Finding the biaxial strain in the (0001) plane that gives AlN (wurtzite) a chosen minimum direct gap

At which biaxial strain in the (0001) plane does the minimum direct gap of AlN (wurtzite) reach 6.07 eV, within 0.04 eV? Calculations with G0W0@LDA in ABINIT answer this. Relaxation of the structures was done earlier, using PBE. Runs can only be done at -2, -1, 0, +1 and +2 %.

The search starts at +1 %. The result is 5.43 eV. The value is too low. With only one run the direction is unknown, so the next run is at -1 %. It gives 5.89 eV.

A linear estimate from the last two runs points to about -1.8 %. The closest setting on offer is -2 %. It gives 6.05 eV. This result is close enough to the target, so no further run is needed.